# Which biaxial strain in the (0001) plane gives W3Mo (R-3m) the wanted density

At what biaxial strain in the (0001) plane does the density of W3Mo (R-3m) come to 17.05 g/cm³ within 0.03 g/cm³? I determined this with MACE-MPA-0 calculations in MACE. The available runs cover -1, 0, +1 and +2 % and nothing in between.

Starting at 0 %, I obtain 16.88 g/cm³.

At this point the value was too low, and it is known that stretching a crystal usually lowers its density. Following that, I tried −1 %, which gave 17.04 g/cm³. This result meets the target within the tolerance, and two runs were enough.